The goal is a mean nearest-neighbour distance of 2.0702 Å, within 0.0400 Å. We test 13 crystals of space group P-4m2 one by one, using MACE-MPA-0 in MACE. The mean atomic mass is known for every candidate. It is listed below.

| candidate | mean atomic mass (u) |
|---|---|
| Cs2K3NaTeO2 | 63 |
| Zr3GeO8 | 40 |
| BaLiCuO2 | 48 |
| Mn2Ni3Ag3 | 76 |
| AlInSbAs | 85 |
| Zr2NbSiO8 | 36 |
| NbIr2Mo5 | 120 |
| HfSnO4 | 60 |
| Cs2Sr2Br3Cl3 | 79 |
| MgNiTe2 | 85 |
| Ga2SbP | 73 |
| Ca2MgGe2Pb | 76 |
| ZnCoTe2 | 95 |

Earlier results for crystals of space group P-4m2 show that a higher mean atomic mass mostly goes with a larger mean nearest-neighbour distance. This guides the choice.

The first candidate is Mn2Ni3Ag3. Its mean nearest-neighbour distance comes out at 2.6719 Å. This is too high, so a crystal with a lower mean atomic mass is next: Zr3GeO8, with 40 u. It gives 2.0258 Å. Since the value is too low, we try BaLiCuO2. Its mean atomic mass of 48 u is higher. The result is 1.9990 Å. Against expectation, BaLiCuO2 moved the result away from the target. Mean atomic mass is only part of the picture. The search continues. Since the value is too low, we try HfSnO4. Its mean atomic mass of 60 u is higher. The result is 2.0551 Å. It meets the target within the tolerance. The search ends after four runs.